The question addressed here is what thickness of a film with (11-20) faces gives AlInSbN (P3m1) a mean nearest-neighbour distance of 2.1084 Å, within 0.0020 Å. It is answered by a sequence of PET-OMAD-S calculations in UPET. Calculations are available only at the following settings: 3.9, 5.8, 7.8 and 9.7 Å.

At 9.7 Å, the initial calculation yields 2.1130 Å. At the extreme setting used first, the value was too high. This leaves only the settings on one side to be tried. The run at 5.8 Å gives 2.0994 Å.

Since the target falls between the values obtained at 5.8 Å and 9.7 Å, an intermediate setting, 7.8 Å, is tried next. The result is 2.1079 Å. The result is within the tolerance, so no further run is needed. In total, three runs were made.